**Screening crystals that contain sulfur for a target effective hole mass**

Calculations with PBE in ABINIT are run on 10 crystals that contain sulfur in turn. The aim is an effective hole mass of 0.649 mₑ. The tolerance is 0.040 mₑ.

The table below gives the known band gap of each candidate. The values are taken from earlier calculations.

| candidate | band gap (eV) |
|---|---|
| Sc2ZrS2N2 (P-6m2) | 0.618 |
| Li6S2ICl (P4/mmm) | 3.722 |
| AlCuSeS (Cc) | 1.217 |
| Sr2PtSO6 (I4/m) | 1.392 |
| NaLiS (half-Heusler) | 3.042 |
| Li4SeS (R-3m) | 3.008 |
| AuSbS2 (C2/c) | 1.352 |
| BeCdSeS (P3m1) | 1.028 |
| AlInS3 (R3c) | 1.375 |
| MgZn2SeS2 (P3m1) | 1.592 |

Earlier results cover crystals that contain sulfur. They show that a larger band gap mostly comes with a larger effective hole mass. The workflow uses this to pick candidates. The search starts with NaLiS. The result is 0.910 mₑ. The value exceeds the target. A crystal with a smaller band gap is chosen next: Li4SeS, at 3.008 eV. It gives 0.646 mₑ. The target of 0.649 mₑ is met by this crystal. The search stops after two runs.